Among 12 crystals of four elements, we look for a longitudinal speed of sound of 5.38 km/s within 0.20 km/s. Candidates are run one after another with SevenNet-0 in SevenNet.

The table below lists the volume per atom for each candidate, as known from earlier calculations.

| candidate | structure | volume per atom (Å³) |
|---|---|---|
| Mn2Al2SiGe | P4mm | 14.418 |
| ScFeBi2O6 | R3 | 13.448 |
| Ga4InSb4P | Cm | 29.187 |
| SrCaSn2O6 | P4/mmm | 13.671 |
| Si6GeSnC6 | R3m | 12.536 |
| Zr2Ti2CrN5 | Immm | 10.695 |
| Be7HgTe2S6 | P3m1 | 17.741 |
| Mg3Zn2CdO6 | Cm | 13.023 |
| MgZn3CdO5 | Cm | 13.198 |
| TiTaNbO6 | C2/m | 11.810 |
| Ba3Ti2TaO9 | P-3m1 | 13.571 |
| CuAg6Pd5Sn4 | Fmm2 | 17.574 |

For crystals of four elements, earlier results mostly pair a larger volume per atom with a lower longitudinal speed of sound. Candidates are picked with this in mind. For CuAg6Pd5Sn4, the first candidate, the result is 3.46 km/s. With the result too low, we turn to Zr2Ti2CrN5, which has a smaller volume per atom (10.695 Å³). Result: 7.91 km/s. A straight line through the last two results puts the target at a volume per atom of about 14.606 Å³. Of the candidates left, Mn2Al2SiGe comes nearest with 14.418 Å³, and it gives 5.40 km/s. That matches the target of 5.38 km/s, and the search among crystals stops here.